Picking one of the sheets that contain oxygen by its electron affinity

Here is the question. Which of these 9 sheets that contain oxygen has an electron affinity of 1.930 eV, within 0.080 eV? We calculate the electron affinity one candidate at a time, with HSE06@PBE in GPAW 26.7.0. The atoms were not relaxed in these runs. That step had been done before, with r2SCAN+rVV10. We start from what earlier calculations give us. That is the band gap of every candidate, listed below.

```
candidate          form  band gap (eV)
GeO        single layer          3.331
MgH2O2         2 layers          5.022
NbSn2BiO6  single layer          3.931
SnPHO3         2 layers          4.610
HfSnO3     single layer          4.669
B2O3       single layer          7.586
Hg2MoO4        2 layers          3.066
CdH2O2         2 layers          3.636
SnPbO2         2 layers          1.973
```

Earlier results give us a hint for sheets that contain oxygen. Those with a larger band gap mostly have a smaller electron affinity. We let this guide the choice. The search begins with NbSn2BiO6. Its electron affinity is 2.124 eV. The result is too high, so the next band gap should be larger. SnPHO3 has 4.610 eV. It gives 2.006 eV. That is close enough to the target. This crystal is the one, and it took two runs to find.